Among 9 crystals of space group Amm2, we want the one whose effective electron mass lies within 0.020 mₑ of 0.327 mₑ. We calculate the effective electron mass for one candidate at a time with r2SCAN+rVV10, using VASP. The structures used here were first relaxed with r2SCAN. The tabulated values were then calculated on those fixed structures. For each candidate we already have the band gap from previous calculations, as listed here:

```json
[
  {"candidate": "KHf2AlO6", "band gap (eV)": 3.15},
  {"candidate": "KHf2AsO6", "band gap (eV)": 3.77},
  {"candidate": "Zr2HfGeO8", "band gap (eV)": 3.17},
  {"candidate": "Sc2TaNbN4O2", "band gap (eV)": 1.64},
  {"candidate": "ZrSiPb2O6", "band gap (eV)": 2.72},
  {"candidate": "ZrSiSn2O6", "band gap (eV)": 2.33},
  {"candidate": "Zr2HfSiO8", "band gap (eV)": 4.08},
  {"candidate": "ZrSiGe2O6", "band gap (eV)": 2.92},
  {"candidate": "KLaHf2O6", "band gap (eV)": 4.07}
]
```

In earlier results for crystals of space group Amm2, candidates with a larger band gap mostly showed a larger effective electron mass. That trend guides the selection here. Run 1: KLaHf2O6, giving 0.649 mₑ. Since the value is too high, the next choice is Zr2HfGeO8, whose band gap of 3.17 eV is smaller. It yields 0.627 mₑ. Too high. We move to a crystal with a smaller band gap, namely ZrSiSn2O6 (2.33 eV), which gives 0.338 mₑ. This crystal meets the target of 0.327 mₑ within the tolerance, so it is the one we were looking for, found after three runs.